The task is to find, among 10 crystals of space group I4/mmm that contain platinum, a crystal whose maximum instantaneous d-shell moment is 1.062 μB. A deviation of 0.100 μB is allowed. The calculations use PBEsol+DMFT in w2dynamics 1.1.5 on the bands of Quantum ESPRESSO 7.5, one crystal after another. The atomic positions and cells had already been relaxed with r2SCAN. The calculations assume a paramagnet at 600 K.

The table lists the maximum lasting d-shell moment for each candidate. These values come from earlier calculations.

```
candidate,max. lasting moment of a d shell (μB)
NbPt2,0.113
Pt2Mo,0.346
NbAl5Pt2,0.166
MnFe2Pt5,4.033
PdPt2,0.086
Pt2Rh,0.259
Co2Ni5Pt,1.429
Fe2CoPt5,2.824
Fe2PdPt5,2.925
MnCo5Pt2,3.603
```

Among crystals of space group I4/mmm that contain platinum, a larger maximum lasting d-shell moment mostly goes with a larger maximum instantaneous d-shell moment. This is known from earlier results, and it guides our choice. The first candidate is MnFe2Pt5. Its maximum instantaneous d-shell moment comes out as 4.126 μB. We are too high. A crystal with a smaller maximum lasting d-shell moment should help. NbPt2 has 0.113 μB and gives 1.685 μB. Too high. We move to a smaller maximum lasting d-shell moment and choose PdPt2 (0.086 μB). This gives 0.772 μB. After three runs, the search ends without a match for 1.062 μB. The maximum lasting d-shell moment we need lies between 0.086 μB and 0.113 μB. This follows from the results and the rule that guided the search. No untried candidate lies in that window. The closest value we found was 0.772 μB, for PdPt2.